We run VASP 6.6.1 with PBE on NaLiS2 (P3m1) and change the share of S replaced by Se until the effective hole mass lands on 1.01 mₑ, within 0.03 mₑ. The settings we can actually compute are 0, 25, 50, 75 and 100 %, and that is the full list.

Our first try is at 50 %, and it comes out at 1.33 mₑ. That is too high, and one run doesn't tell us which way to go, so we try 0 % next, which gives 1.56 mₑ. That moves the value the wrong way, so we try 100 % on the opposite side and get 1.01 mₑ. This one lands close enough to 1.01 mₑ, inside the tolerance, and the search ends.